Using VASP and PBE, we sought the biaxial strain in the (11-20) plane at which the band gap of MgO (P6_3/mmc) comes to 3.38 eV, with a tolerance of 0.01 eV. No setting other than -2.4, -1.6, -0.8 and 0 % can be run.

The run at 0 % comes first and gives 3.28 eV. Since the first run was already at an end of the range and came out too low, all remaining settings lie on one side. -0.8 % is next and gives 3.33 eV. A linear estimate from the last two runs puts the target at about -1.60 %, so we run the closest setting, -1.6 %, and get 3.38 eV. The target, 3.38 eV, is met within tolerance, and the search ends.